Calculations with r2SCAN+D3(BJ) in the unnamed code were run to find the share of Zn replaced by Be that brought the density of ZnSe (zinc blende) to 5.376 g/cm³ within 0.050 g/cm³. The available runs covered 0, 25, 50, 75 and 100 %, and nothing in between or beyond.

At 25 %, the initial run yielded 5.173 g/cm³.

The first value was below the target. A probe at 75 % was made next and yielded 4.650 g/cm³.

A straight-line estimate through the last two results gave roughly 6 %. Rounded to the nearest available setting, 0 %, this yielded 5.360 g/cm³.

The search ended at 0 %, where 5.360 g/cm³ met the target. It required three runs in all.